The task is to pick from 10 crystals that contain antimony the one whose minimum direct gap is 2.0 eV, to within 0.1 eV. Each candidate in turn is calculated with PBE, using CP2K. The geometries come from an earlier relaxation with PBEsol. The table gives the known mean atomic mass of each candidate.

<table>
<tr><th>candidate</th><th>structure</th><th>mean atomic mass (u)</th></tr>
<tr><td>InAlSb2</td><td>Cm</td><td>96.33</td></tr>
<tr><td>Cs4NiPdSb4</td><td>C2/m</td><td>118.38</td></tr>
<tr><td>AgSbS2</td><td>R-3</td><td>73.44</td></tr>
<tr><td>CsNb2SbO7</td><td>P4/mmm</td><td>50.23</td></tr>
<tr><td>ScNiSb</td><td>half-Heusler</td><td>75.14</td></tr>
<tr><td>Y2Ni2BiSb</td><td>R3m</td><td>104.32</td></tr>
<tr><td>CoSb3</td><td>Im-3</td><td>106.05</td></tr>
<tr><td>LiSbO2</td><td>C2/c</td><td>40.17</td></tr>
<tr><td>LuScNi2Sb2</td><td>R3m</td><td>96.81</td></tr>
<tr><td>GeSb2O5</td><td>Cmc2_1</td><td>49.52</td></tr>
</table>

Earlier results for crystals that contain antimony link the two properties: a higher mean atomic mass usually means a smaller minimum direct gap. We use this to choose.

We start with Cs4NiPdSb4, which gives 0.5 eV. This lies below the target. We move to a lower mean atomic mass and pick CsNb2SbO7 (50.23 u). It gives 2.0 eV. This crystal fits. No further candidate is needed.